## Strain along [100] under uniaxial stress and the band gap of Ga5As3P2 (Cm)

At which strain along [100] under uniaxial stress does the band gap of Ga5As3P2 (Cm) reach 0.79 eV, within 0.02 eV? Calculations with PBEsol in Quantum ESPRESSO answer this question. Runs are restricted to 0, +1.5, +3 and +4.5 %, and no intermediate settings can be computed.

The first run, at 0 %, gives 0.92 eV. A value that is too high, from a first run at an extreme setting, leaves settings on one side only. Next in line was +3 %, which gave 0.67 eV. The last two runs, joined by a straight line, point to about +1.6 %. Taking the nearest setting, +1.5 %, gives 0.80 eV. The target of 0.79 eV is met within the tolerance, and no further runs are needed.